Among 10 crystals that contain phosphorus, the aim was to find one with a maximum zone-centre phonon frequency without LO shift of 469.55 cm⁻¹ within 20.00 cm⁻¹. The maximum zone-centre phonon frequency without LO shift was calculated for one candidate at a time with r2SCAN in VASP.

The volume per atom of each candidate, known from earlier calculations, is listed below.

| candidate | volume per atom (Å³) |
|---|---|
| MoP (NiAs type) | 14.463 |
| AlP (wurtzite) | 20.494 |
| AlIn2AsP2 (I-4m2) | 24.640 |
| SrMg2AsP (P3m1) | 24.079 |
| B2AsP (P-4m2) | 12.633 |
| GaBP2 (R3m) | 15.816 |
| In3SbAsP (Imm2) | 29.648 |
| SrAl2P2 (P6_3/mmc) | 22.772 |
| AlIn2SbP2 (Imm2) | 26.753 |
| Al3InP4 (I-42m) | 21.631 |

Candidates were selected using the trend found earlier for crystals that contain phosphorus: a larger volume per atom mostly came with a lower maximum zone-centre phonon frequency without LO shift.

The initial candidate, AlP, gave a maximum zone-centre phonon frequency without LO shift of 439.43 cm⁻¹. As the last result was too low, the search moved to a smaller volume per atom and took MoP (14.463 Å³), giving 459.13 cm⁻¹. This crystal met the requirement, and the search ended after two runs.